### Controlling the distance to the site's neighbours of InSe (R3m) through the share of In replaced by Au

Calculations with LDA in SIESTA were used to establish the share of In replaced by Au at which InSe (R3m) attained a distance to the site's neighbours of 2.586 Å, with a tolerance of 0.005 Å. The grid of settings comprised 0, 7.14, 12.5 and 25 % only.

Starting at 25 %, we obtained 2.541 Å.
A value that was too low came from the first run, which used an extreme setting. The remaining settings all lay on one side, so 12.5 % was taken next, with a result of 2.576 Å.
From the last two points, a linear estimate put the target at roughly 8.9 %. The closest setting, 7.14 %, was used next and gave 2.589 Å.
This agreed with the target of 2.586 Å within the tolerance, and no more runs were needed after three runs.